Consider 11 films with (11-20) faces. Using r2SCAN in VASP, we calculate the electron affinity candidate by candidate until one reaches 4.355 eV within 0.080 eV.

From earlier calculations we have the band gap for each candidate. These values are shown below.

| candidate | crystal structure | film | band gap (eV) |
|---|---|---|---|
| InBP2(11-20) | R3m | 5.4 Å | 0.24 |
| Al4SbAsP2(11-20) | R3m | 4.1 Å | 2.26 |
| AlBN2(11-20) | P3m1 | 7.1 Å | 2.96 |
| Si2Ge(11-20) | P3m1 | 5.8 Å, H-capped | 1.75 |
| Ge2TeSe(11-20) | R3m | 6.1 Å | 0.90 |
| SiGe3(11-20) | R3m | 4.0 Å, H-capped | 2.37 |
| Cd2HgS3(11-20) | P3m1 | 8.3 Å | 1.65 |
| Al3Ga2As5(11-20) | R3m | 6.0 Å | 0.61 |
| Cd5Te4S(11-20) | R3m | 9.0 Å | 1.80 |
| AlTlAsP(11-20) | P3m1 | 12.3 Å | 0.75 |
| LiSbO3(11-20) | R-3 | 10.4 Å | 2.79 |

Earlier results for films with (11-20) faces show that band gap and electron affinity mostly move in opposite directions, so that a larger band gap tends to go with a smaller value of electron affinity. We use this to guide the choice among the candidates.

Beginning with Al3Ga2As5(11-20), we find 4.886 eV.

Since the result is too high, we choose Ge2TeSe(11-20), whose band gap of 0.90 eV is larger. The calculation gives 4.302 eV.

The result meets the condition, so this is the crystal sought, found after two runs.